### Which biaxial strain in the (10-10) plane gives SrAuAs (P6_3/mmc) the wanted in-plane stress

This search sought the biaxial strain in the (10-10) plane giving SrAuAs (P6_3/mmc) an in-plane stress of 2.569 GPa, within 0.300 GPa. All runs used PBE with VASP. Runs were possible only at -3, -1.5, +1.5 and +3 %.

The search started at -3 %, which gave -3.465 GPa. It is known that more stretching needs more tensile stress. Because the current value was too low, -1.5 % was chosen next. It gave -1.633 GPa. A straight line through the last two runs reached the target at about +1.9 %. The nearest available setting, +1.5 %, gave 1.446 GPa. A straight line through the two latest runs gave about +2.6 % for the target, so the next run was at +3 %, the closest available. It gave 2.719 GPa. The tolerance was met at this point, and the search for 2.569 GPa was complete.

The table below records every run from this study in the order it was carried out.

| strain (%) | in-plane stress (GPa) |
|---|---|
| -3 | -3.465 |
| -1.5 | -1.633 |
| 1.5 | 1.446 |
| 3 | 2.719 |